The bulk modulus as a search criterion across crystals that contain indium

This search covers 11 crystals that contain indium. We seek a bulk modulus of 142 GPa within 4 GPa. Each candidate is calculated in turn with MACE-MPA-0 in MACE.

For each candidate, the mean nearest-neighbour distance is known from earlier calculations. The values are as follows.

```
candidate	structure	mean nearest-neighbour distance (Å)
Y2GaInS6	P-6m2	2.54
Y3InO6	R3	2.22
Al2In6SbAs7	Amm2	2.59
In3AgAu	C2	2.88
GaInSb2	P4/mmm	2.98
Al3InO6	R3	1.91
Al3InS6	R3	2.41
Sc3ZrGaIn	P3m1	2.93
In3Ru2Pb	Pmna	2.79
AlIn3As3N	P3m1	2.42
ScAlGa3InN6	Cm	1.97
```

The choice follows a trend from earlier results for crystals that contain indium: where the mean nearest-neighbour distance is larger, the bulk modulus is mostly lower. We start with In3AgAu. It gives 46 GPa. Since this is too low, a crystal with a smaller mean nearest-neighbour distance is taken next: Y3InO6, with a mean nearest-neighbour distance of 2.22 Å, which gives 140 GPa. This crystal matches the target of 142 GPa. No further candidates are needed.